We want the share of Ga replaced by Al at which GaInN2 (P3m1) has a volume per atom of 13.372 Å³, give or take 0.040 Å³, and find it with PBE in CP2K. Only the settings 0, 33.3, 66.7 and 100 % are available for runs.

A first calculation at 0 % yields 14.085 Å³. The first run used the setting at one end of the range, and its value came out too high. That leaves only the settings on one side, so 66.7 % is tried next. It gives 13.604 Å³.

A linear estimate from the last two runs gives about 99 %. The nearest setting we can use is 100 %, and it yields 13.376 Å³. That is close enough to the target of 13.372 Å³, and the search stops after three runs.